This entry records a search over biaxial strain in the (110) plane for SrLaGaO4 (I4mm). The target is an in-plane stress of -1.86 GPa, within 0.40 GPa, and each run is a PBE+D3 calculation in VASP. The available runs cover -1.5, -0.75, +0.75 and +1.5 % and nothing in between.

I start at +1.5 % and get 3.81 GPa. At this point the value was too high, and it is known that more stretching needs more tensile stress. Following that, I tried +0.75 %, which gave 1.98 GPa. From a straight line through the last two runs I expect the target near -0.82 %, so I go to -0.75 %, the closest available. The result is -2.10 GPa. This lies close enough to the target of -1.86 GPa, and I stopped after three runs.